We want the share of P replaced by Sb at which In5As3P2 (C2) has a density of 5.623 g/cm³, give or take 0.020 g/cm³. I used PET-MAD-S 1.6 in UPET 0.3.1 to find it. I can only run it at 0, 25, 50, 75 and 100 %.

At 25 %, the first result is 5.344 g/cm³. The result falls short of the target. One run can't tell me which way to move, so I tried 0 % as well. It came out at 5.236 g/cm³. Drawing a straight line through the last two points puts the target near 90 %. The nearest setting I can use is 100 %. It gives 5.610 g/cm³. This is close enough to 5.623 g/cm³. The search ends after three runs.